# The strain along [0001] under uniaxial stress required for a given elastic constant C11 of GaAlN2 (R-3m)

For GaAlN2 (R-3m), the strain along [0001] under uniaxial stress is sought at which the elastic constant C11 equals 537.11 GPa, within 0.80 GPa. Calculations with PBEsol, carried out in Quantum ESPRESSO, provide the answer. Only the settings -0.8, 0, +0.8 and +1.6 % are accessible to calculation.

The initial run is made at −0.8 %. It gives 552.31 GPa. The search began at a setting at the edge of the range, where the value proved too high. This leaves settings on a single side, of which +0.8 % comes next. Its result is 542.27 GPa. On a linear estimate from the preceding two runs, the target should be met near +1.62 %. The next run is at +1.6 %, the nearest setting available, and gives 537.10 GPa. It agrees with the target of 537.11 GPa within the tolerance, which concludes the search.